The Young's modulus of crystals that contain gadolinium: a screening study

Calculations with MACE-MPA-0 in MACE are made one candidate at a time to find which of 12 crystals that contain gadolinium has a Young's modulus of 203 GPa, within 4 GPa.

The volume per atom of each candidate is known from earlier calculations and is listed below.

```
candidate	structure	volume per atom (Å³)
GdGa3O6	R3	11.129
Gd2O3	P-3m1	14.433
GdTlTeSe	R3m	33.168
GdB6	Pm-3m	9.963
GdCo4Ni	Cmmm	13.915
GdYO2	R3m	19.233
Gd4BiSbO4	Pmmn	20.718
GdGa3O6	Cm	12.576
LaGdSeO2	P3m1	19.606
GdGa3O6	C2/m	12.854
GdTiSO2	P4/mmm	14.690
CeGd2O3	I-4m2	19.515
```

The choice of candidates follows a trend seen in earlier results for crystals that contain gadolinium, where a larger volume per atom mostly goes with a lower Young's modulus.

First, Gd4BiSbO4 is calculated. Its Young's modulus is 85 GPa.

The result is too low. The next candidate, GdGa3O6 (R3), has a smaller volume per atom (11.129 Å³) and gives 159 GPa.

Too low. Moving to a smaller volume per atom, the next candidate is GdB6 (9.963 Å³), with a result of 201 GPa.

At 201 GPa, the result for GdB6 meets the target. In total, three runs were made.